Using PET-OMAD-S in UPET, we search for the biaxial strain in the (010) plane that brings the in-plane stress of TiPO4 (Cmcm) to −2.765 GPa, accepting any result within 0.300 GPa. Only the settings -1, -0.5, +0.5 and +1 % are available for runs.

A first run at +0.5 % yields 1.237 GPa.

Our current value was too high. Physics helps here: more stretching needs more tensile stress. That fixes the side of the next setting, −1 %, and the run there gave −2.684 GPa.

This lies close enough to the target value of −2.765 GPa, so no further runs are needed.